# The electron affinity of films that contain carbon and the search for a specified value

Among 10 films that contain carbon, one with an electron affinity within 0.100 eV of 3.354 eV is sought. Calculations are performed with LDA in CP2K for a single candidate at a time. The calculations were performed on structures that had been relaxed with r2SCAN beforehand.

Earlier calculations provide the band gap for every candidate, as given in the following table.

```
candidate       crystal structure              film  band gap (eV)
TiSi3C4(11-20)               P3m1             7.8 Å          0.718
ScGa3C3(11-20)              P-6m2             8.6 Å          0.247
GeSiC2(100)                 P-4m2   7.9 Å, H-capped          2.175
KCSN(010)                    Pbcm            16.4 Å          4.068
ZrSiC2(10-10)              P6_3mc             8.5 Å          0.212
GeSn5C4(11-20)                R3m             3.7 Å          0.757
GeC5(11-20)                  P3m1             8.3 Å          0.499
SiC(10-10)                 P6_3mc  10.7 Å, H-capped          2.614
CsCSN(100)                   Pnma            12.3 Å          3.908
Si3C(11-20)                  P3m1             6.7 Å          0.182
```

Earlier results for films that contain carbon show that those with a larger band gap mostly have a smaller electron affinity. This guides the choice of candidates.

Si3C(11-20) is calculated first. Its electron affinity is 4.609 eV. As the result exceeds the target, the next candidate should have a larger band gap. SiC(10-10), at 2.614 eV, is chosen and yields 2.323 eV. Since the result is too low, the search moves to a smaller band gap. The candidate GeSn5C4(11-20), whose band gap is 0.757 eV, gives 4.406 eV. This is too high, so a crystal with a larger band gap is taken next. The choice is GeSiC2(100), with a band gap of 2.175 eV, and it gives 2.441 eV. On the basis of the results so far and the rule that guided the search, the wanted crystal should have a band gap between 0.757 eV and 2.175 eV. None of the remaining untried candidates lies in that range, so the search ends here without a match. The closest result was that of GeSiC2(100), with 2.441 eV.